The question addressed here is the share of Al replaced by Pb needed for the lattice parameter a of Al4CO4 (Cmc2_1) to reach 5.82 Å within 0.01 Å. It is answered by SevenNet-0 calculations run in SevenNet 0.13.0. Calculations are available only at 0, 3.12, 6.25 and 12.5 %.

The initial run is made at 12.5 % and gives 5.91 Å. A value that is too high at the extreme setting of the range leaves only one direction open. The search continued with 6.25 % and obtained 5.82 Å. The target of 5.82 Å is met at 6.25 %, where the value is 5.82 Å. The search required two runs.